The question addressed here is what biaxial strain in the (001) plane gives CsCl (CsCl type) a volume per atom of 38.4 Å³, to within 0.1 Å³. Each step is a calculation with revPBE, carried out in SIESTA. The available settings are limited to 0, +0.5, +1 and +1.5 %.

The search begins at 0 %, which yields 37.8 Å³.

It is known that stretching a crystal usually gives it more volume. As the value at this point was too low, +1 % was chosen next and returned 38.4 Å³. This is within the tolerance of the target, so the search ends here.